Calculations with PET-MAD-S 1.6 in UPET 0.3.1 are used to find the strain along [1-100] under uniaxial stress at which Hf5CN4 (R-3m) has a mean nearest-neighbour distance of 2.2567 Å, within 0.0007 Å. Runs are possible only at the following settings: -1.5, -0.75, 0, +0.75 and +1.5 %.

The initial calculation is performed at 0 % and yields 2.2631 Å.

Because stretching a crystal usually moves its atoms apart, and the value so far is too high, the search was moved to -0.75 %. A value of 2.2569 Å was found. The target of 2.2567 Å is thereby met within the tolerance. No further runs are needed.